Maximum atomic spin moment of Sr2RuO4 (I4/mmm) as a function of biaxial strain in the (001) plane

For Sr2RuO4 (I4/mmm), the biaxial strain in the (001) plane is sought at which the maximum atomic spin moment equals 0.35 μB, with a tolerance of 0.03 μB. The values are obtained from calculations with PBE in Quantum ESPRESSO. For this purpose, computations are limited to the values -1.6, -0.8, 0, +0.8 and +1.6 %.

The first run, at 0 %, gives 0.21 μB.
The result lies below the target. Since one run alone does not show which way to go, a further calculation follows at +0.8 %. It yields 0.34 μB.
The value falls within the accepted tolerance, which brings the search to an end after two runs.